Which of the crystals of three elements reaches the wanted mean nearest-neighbour distance?

Which of 10 crystals of three elements has a mean nearest-neighbour distance of 1.87 Å, within 0.04 Å? We calculate the mean nearest-neighbour distance one candidate at a time with vdW-DF-cx in SIESTA.

We already know the mean atomic mass of all candidates, as the following table shows.

| candidate | structure | mean atomic mass (u) |
|---|---|---|
| InB3N4 | P-43m | 25.41 |
| ScPdAs | half-Heusler | 75.43 |
| Sc2SnTe4 | R-3m | 102.72 |
| MoTeSe | P6_3mc | 100.84 |
| NbWO5 | I4mm | 50.96 |
| MoSiC2 | P-4m2 | 37.01 |
| ZrHfN2 | C2/m | 74.43 |
| SnPbTe2 | P4/mmm | 145.28 |
| TaNbC2 | R-3m | 74.47 |
| InBN2 | P-6m2 | 38.41 |

For crystals of three elements, earlier results show that the mean nearest-neighbour distance mostly rises with the mean atomic mass, with a higher mean atomic mass giving a larger mean nearest-neighbour distance. This steers the search.

For MoTeSe, the first candidate, we get 2.62 Å. The result is too high, so we move to a crystal with a lower mean atomic mass: NbWO5, with 50.96 u. It gives 1.87 Å. This crystal is the one the search looks for, so it ends here.